**Finding the biaxial strain in the (001) plane that gives ZnIn2Se4 (I-4) a chosen band gap**

At which biaxial strain in the (001) plane does the band gap of ZnIn2Se4 (I-4) reach 1.944 eV, within 0.003 eV? Calculations with HSE06+D3(BJ) in VASP answer this. Structure relaxation was done earlier, with PBEsol. The possible settings are -2, -1, 0, +1 and +2 %. Values between them were not calculated.

The first run, at 0 %, gives 1.921 eV. This lies below the target. To find the direction, a run at +1 % follows. It yields 1.944 eV. The search ends at +1 %. The value there is 1.944 eV, which meets the target.